I have 10 crystals that contain fluorine to choose from, and I want one with a shear modulus of 93 GPa within 1 GPa. I compute the shear modulus for one candidate at a time, with PBE+U in SIESTA.

For each candidate, the volume per atom from earlier calculations is listed below.

| candidate | volume per atom (Å³) |
|---|---|
| TiNiF6 (Fm-3m) | 15.1 |
| RbKNiF6 (F-43m) | 15.9 |
| ZrZnF6 (Fm-3m) | 16.7 |
| CsMnF3 (cubic perovskite) | 16.7 |
| HfNF (half-Heusler) | 11.6 |
| HfNiF6 (Fm-3m) | 16.5 |
| CsCdF3 (cubic perovskite) | 18.4 |
| Cs2LiFeF6 (P-3m1) | 18.0 |
| CsMgF3 (cubic perovskite) | 15.2 |
| CsCaF3 (cubic perovskite) | 18.8 |

For crystals that contain fluorine, the shear modulus is mostly lower where the volume per atom is larger, according to earlier results. This guided my choice. I started with RbKNiF6. Its shear modulus comes out as 12 GPa. The value is too low. So the next pick is HfNF, whose volume per atom is smaller, at 11.6 Å³. It gives 94 GPa. This is the crystal I was looking for, so the search ends after two runs.